Candidates from crystals of space group Cm with a prescribed minimum direct gap

We sought, among 13 crystals of space group Cm, a crystal with a minimum direct gap of 1.382 eV, within 0.030 eV. The minimum direct gap was calculated for one candidate at a time with r2SCAN+rVV10 in VASP. Structural relaxation had been carried out with PBE+D3(BJ) before the present calculations.

Known values of mean atomic mass for the candidates are collected in the table below.

| candidate | mean atomic mass (u) |
|---|---|
| MoTeSe | 100.8 |
| Hf2SeS3 | 88.7 |
| CdSn5O6 | 66.8 |
| PtSn2SeS5 | 74.6 |
| Mo2TeS3 | 69.3 |
| Sn2SeS3 | 68.8 |
| ZrSnSe3S | 79.8 |
| Bi3SbTe6 | 151.4 |
| Y2Bi2Te3Se3 | 121.5 |
| WMoTe3S | 115.8 |
| GaB3PN3 | 21.9 |
| Ga3Se2S | 66.5 |
| SnSeS | 76.6 |

The choice of the next candidate draws on earlier results for crystals of space group Cm, in which a higher mean atomic mass was mostly accompanied by a smaller minimum direct gap.

The first calculation, for MoTeSe, yields a minimum direct gap of 1.083 eV. The result is under the target, so we moved to Mo2TeS3, a crystal with a lower mean atomic mass (69.3 u). Its value is 1.379 eV. Its value matches the target of 1.382 eV within the tolerance, so this is the crystal being looked for.